**A crystal with a chosen surface energy among films with (110) faces**

To identify which of 11 films with (110) faces has a surface energy of 1.50 J/m² within 0.10 J/m², we calculate the candidates one at a time with r2SCAN in VASP 6.6.1.

The table below lists the mean nearest-neighbour distance of each candidate from earlier calculations.

```
candidate	crystal structure	film	mean nearest-neighbour distance (Å)
SrS(110)	rock salt	12.7 Å	2.9336
RuGe(110)	CsCl type	4.2 Å	2.5700
NbAlCo2(110)	P4/mmm	3.9 Å	2.4612
CdZnS2(110)	I-42d	6.0 Å	2.3253
ZrTi2CN2(110)	I4mm	6.5 Å	2.1011
BN(110)	zinc blende	3.8 Å	1.4821
Al2RhIr(110)	P4/mmm	10.5 Å	2.5374
NbO(110)	Pm-3m	3.9 Å	1.9974
Si2N2O(110)	Cmc2_1	4.7 Å	1.6272
MgTe(110)	rock salt	16.7 Å	2.8580
VCoSi(110)	half-Heusler	5.7 Å	2.2595
```

For films with (110) faces, earlier results link a larger mean nearest-neighbour distance to a lower surface energy in most cases, which directs the search.

We start with VCoSi(110), whose surface energy comes out at 2.95 J/m².

The value exceeds the target, and we choose SrS(110), whose mean nearest-neighbour distance is larger at 2.9336 Å. It gives 0.92 J/m².

The last two results place the target at a mean nearest-neighbour distance of about 2.7410 Å on a straight line. Nearest among the remaining crystals is MgTe(110) (2.8580 Å), which gave 0.54 J/m².

The result for MgTe(110) moves away from the target, against the rule of thumb, so mean nearest-neighbour distance alone does not determine the outcome. We continue the search. To bring the value up, we select NbAlCo2(110), whose mean nearest-neighbour distance of 2.4612 Å is smaller, and obtain 2.32 J/m².

The straight line through the last two results meets the target at a mean nearest-neighbour distance of about 2.6440 Å, so RuGe(110), with 2.5700 Å, comes next. It gives 1.50 J/m².

The result identifies this crystal as the one sought.